## Screening films that contain boron for a target electron affinity

The question addressed here is which of 12 films that contain boron has an electron affinity of 1.3 eV, within 0.1 eV. The electron affinity is calculated with PBE in GPAW 26.7.0, one candidate at a time.

Earlier calculations provide the band gap for each candidate, as given in the following table.

| candidate | crystal structure | film | band gap (eV) |
|---|---|---|---|
| AlBPN(11-20) | P3m1 | 6.3 Å | 1.909 |
| GaBAs2(11-20) | P3m1 | 7.4 Å | 0.938 |
| AlBSbAs(11-20) | R3m | 5.8 Å | 0.000 |
| BSb(110) | zinc blende | 3.7 Å | 0.750 |
| B6P(0001) | R-3m | 7.9 Å | 1.256 |
| KBH4(110) | F-43m | 7.1 Å | 5.018 |
| Ga2BAs3(100) | Imm2 | 3.8 Å | 1.394 |
| LiBC5(010) | Amm2 | 7.6 Å | 0.601 |
| B2AsN(010) | Cm | 8.4 Å | 0.853 |
| Al3BP4(010) | Cm | 3.7 Å | 1.765 |
| Al5B5P2N8(11-20) | – | 7 Å, P at the surface | 1.708 |
| CsBSe3(001) | P2_1/c | 12.2 Å | 1.561 |

In earlier results for films that contain boron, the band gap and the electron affinity mostly move in opposite directions: a larger band gap goes with a smaller electron affinity. This is used to select candidates.

The first crystal calculated is B6P(0001), with the result 4.3 eV.

Since the value is too high, a candidate with a larger band gap follows, namely KBH4(110) with 5.018 eV. The calculation gives 1.3 eV.

The result matches the target of 1.3 eV, so this is the crystal that was looked for.